**Searching among crystals of space group Cm for a target maximum zone-centre phonon frequency without LO shift**

Out of 12 crystals of space group Cm, I looked for one with a maximum zone-centre phonon frequency without LO shift of 788.6 cm⁻¹, within 20.0 cm⁻¹. Each candidate was calculated in turn using MACE-MPA-0 in MACE. For each of the candidates, the mean nearest-neighbour distance is known from previous calculations. These values are given below.

```json
[
  {"candidate": "Co3Ni3As4P2", "mean nearest-neighbour distance (Å)": 2.265},
  {"candidate": "AlSbAsP", "mean nearest-neighbour distance (Å)": 2.483},
  {"candidate": "MgCu5O6", "mean nearest-neighbour distance (Å)": 1.958},
  {"candidate": "GdGa3O6", "mean nearest-neighbour distance (Å)": 1.920},
  {"candidate": "HfTaNbN3", "mean nearest-neighbour distance (Å)": 2.208},
  {"candidate": "MgMnGe2N4", "mean nearest-neighbour distance (Å)": 1.897},
  {"candidate": "Si5SnPbC5", "mean nearest-neighbour distance (Å)": 1.979},
  {"candidate": "Mg5PbSe4S2", "mean nearest-neighbour distance (Å)": 2.568},
  {"candidate": "In2Cd3SiO8", "mean nearest-neighbour distance (Å)": 2.017},
  {"candidate": "CoNi3Pt2", "mean nearest-neighbour distance (Å)": 2.567},
  {"candidate": "Ni3Cu5", "mean nearest-neighbour distance (Å)": 2.511},
  {"candidate": "BeCd3O4", "mean nearest-neighbour distance (Å)": 1.930}
]
```

Previous results indicate that, for crystals of space group Cm, those with a larger mean nearest-neighbour distance tend to have a lower maximum zone-centre phonon frequency without LO shift. I used this to select the candidates.

1. The first candidate is Mg5PbSe4S2, and its maximum zone-centre phonon frequency without LO shift comes out as 325.7 cm⁻¹.
2. The result falls short of the target, so Si5SnPbC5 was chosen for its smaller mean nearest-neighbour distance (1.979 Å). It gives 772.9 cm⁻¹.

As this falls within the tolerance, this crystal is the one sought, and no further crystals were examined.